Share of Br replaced by Cl and the formation energy of Cs2SnPbBr6 (Fm-3m)

I wanted to know at which share of Br replaced by Cl the formation energy of Cs2SnPbBr6 (Fm-3m) reaches -1.53 eV/atom, within 0.01 eV/atom. I answered this with calculations using r2SCAN in VASP. My runs can be set up at 0, 33.3, 66.7, 83.3 and 100 % and nowhere else.

I started at 83.3 %, which gives -1.66 eV/atom. The value is too low. With a single run the direction is not yet clear, so I tried 100 % next, which gives -1.69 eV/atom. The linear estimate from the last two runs is about 11 %. I used 0 %, the nearest setting available, and it gives -1.53 eV/atom. The result meets the target of -1.53 eV/atom within the tolerance, so the search ends after three runs.

All runs are collected in the following table in the order in which they were carried out.

| share replaced (%) | formation energy (eV/atom) |
|---|---|
| 83.3 | -1.66 |
| 100 | -1.69 |
| 0 | -1.53 |